To find an elastic constant C13 of 55 GPa within 5 GPa among 11 crystals of space group P3m1, the candidates are calculated one by one with PET-MAD-S 1.6 in UPET.

Earlier calculations give the mean nearest-neighbour distance of each candidate, listed in the following table.

| candidate | mean nearest-neighbour distance (Å) |
|---|---|
| TiMo3CN3 | 2.15 |
| Si3Ge2Sn3C4 | 2.13 |
| In4AsP3 | 2.57 |
| Si4SnC3 | 1.95 |
| Zr2TaSi3C6 | 1.98 |
| Ga2In2SbAsP2 | 2.50 |
| MgZn2SeS2 | 2.37 |
| NaAgF2 | 2.34 |
| TaW2MoN4 | 2.16 |
| Cd6TeSeS4 | 2.57 |
| NbVCN | 2.12 |

For crystals of space group P3m1, earlier results indicate that the mean nearest-neighbour distance and the elastic constant C13 mostly move in opposite directions: a larger mean nearest-neighbour distance tends to accompany a smaller value of elastic constant C13. The choice of candidates follows this.

The calculation for MgZn2SeS2, taken first, yields 38 GPa. To raise the value, the next candidate is NaAgF2, with a smaller mean nearest-neighbour distance of 2.34 Å. Its result is 54 GPa. The crystal therefore meets the requirement, and no further candidate is examined.